The biaxial strain in the (110) plane at which the volume per atom of ZrTiPb2O6 (I4/m) reaches 12.89 Å³, within 0.03 Å³, was determined by calculations with PBEsol in VASP. Runs can only be carried out at the following settings: -1, 0, +1 and +2 %.

The first run, at 0 %, gave 12.98 Å³. The run so far gave a value that is too high, and stretching a crystal usually gives it more volume. This points towards -1 %, which was run next and gave 12.82 Å³. The search ended without a suitable setting. The results for -1 % and 0 %, which are neighbours among the available settings, enclose the target of 12.89 Å³, yet both lie outside the tolerance. -1 % comes closest, at 12.82 Å³, and linear interpolation between the two gives about -0.6 % for the target.